Rb (bcc): adjusting biaxial strain in the (111) plane to reach a set electron mean free path at 300 K

Goal: an electron mean free path at 300 K of 18.7 nm (within 0.1 nm) for Rb (bcc), reached by changing the biaxial strain in the (111) plane. Calculations were done with PBEsol in the unnamed plane-wave code. Calculations could be set up at 0, +0.8, +1.6 and +2.4 % and at no other settings.

The first run, at +1.6 %, gave 17.0 nm.
The value was below the target. Since the direction was not yet known, we tried +0.8 % next and got 17.9 nm.
A straight line through the last two runs reached the target at about +0.09 %. The nearest available setting was 0 %, which gave 18.7 nm.
This was within the tolerance, so the search ended after three runs.